Using PBEsol in VASP 6.6.1, I calculate the band gap of one candidate at a time, looking among 13 crystals of space group I-4 for a value of 1.13 eV within 0.20 eV. I used structures that had already been relaxed with PBE.

The table shows the mean atomic mass, which is known for all candidates.

| candidate | mean atomic mass (u) |
|---|---|
| Al4AsP3O16 | 22.2 |
| BaSrRuSnO6 | 54.1 |
| Hf5GeN8 | 76.9 |
| ZrHfSi2O8 | 37.8 |
| BaSrRuPbO6 | 62.9 |
| AlAsO4 | 27.7 |
| Ba2WTeO8 | 59.5 |
| ZrHfSiGeO8 | 41.5 |
| SiO2 | 20.0 |
| InTlCu2Se4 | 95.3 |
| Li2CdSiTe4 | 83.1 |
| ScPO4 | 23.3 |
| BaCoSnTe4 | 117.9 |

Within crystals of space group I-4, earlier results link a higher mean atomic mass to a smaller band gap in most cases. I let this steer the search.

First, InTlCu2Se4: 0.00 eV. The result is below the target. Next is Hf5GeN8, whose mean atomic mass is lower at 76.9 u. It gives 1.70 eV. A straight line through the last two results puts the target at a mean atomic mass of about 83.1 u. Of those left, Li2CdSiTe4 comes nearest (83.1 u), and it gives 1.62 eV. The search closes without a hit. Aiming at 1.13 eV, I expected the wanted mean atomic mass to fall between 83.1 u and 95.3 u, following the results so far and the search rule. No candidate left untried falls in that range. My closest result was 1.62 eV, for Li2CdSiTe4.